Which of 11 point defects in crystals that contain oxygen has a substitution energy of 5.510 eV, to within 0.300 eV? The substitution energy is calculated with LDA in VASP, one candidate at a time. The table lists the change in volume per atom for each candidate, taken from earlier calculations.

```
candidate	crystal structure	defect	change in volume (%)
Ba2LiOsO6	Fm-3m	Sb-doped, cell of 40 atoms	1.619
Ba2CaIrO6	Fm-3m	La-doped, cell of 30 atoms	-1.055
Cu2O	Pn-3m	F-doped, cell of 24 atoms	2.730
ZnCdSn2O6	R3	Cu-doped, cell of 40 atoms	-1.584
Ta2O5	Cmmm	Cl-doped, cell of 28 atoms	2.491
ScIn3O6	R3	Pb-doped, cell of 40 atoms	1.278
BaSnO3	cubic perovskite	F-doped, cell of 40 atoms	2.113
ZrHfTi2O8	Cmm2	Cl-doped, cell of 24 atoms	4.552
MgZn2CdO4	Pm	Ga-doped, cell of 32 atoms	-1.592
SiO2	I-42d	Ga-doped, +1% biaxial strain in the (001) plane, cell of 24 atoms	3.053
GaInO3	R3c	Ge-doped, cell of 40 atoms	-0.264
```

For point defects in crystals that contain oxygen, earlier results link a larger change in volume per atom with a higher substitution energy in most cases. That trend steers the choice of candidate.

The first candidate is F-doped BaSnO3, with a substitution energy of -0.233 eV. Below the target, so the search moves to a larger change in volume per atom. Ga-doped SiO2, with 3.053 %, gives 6.096 eV. Linear estimate from the last two results: a change in volume per atom of about 2.966 %. The closest remaining candidate is F-doped Cu2O, at 2.730 %. It gives 1.730 eV. The search ended without a match. The results so far and the rule guiding the search put the change in volume per atom of the wanted crystal between 2.730 % and 3.053 %. No untried candidate falls in that range. The closest result was that of Ga-doped SiO2, at 6.096 eV.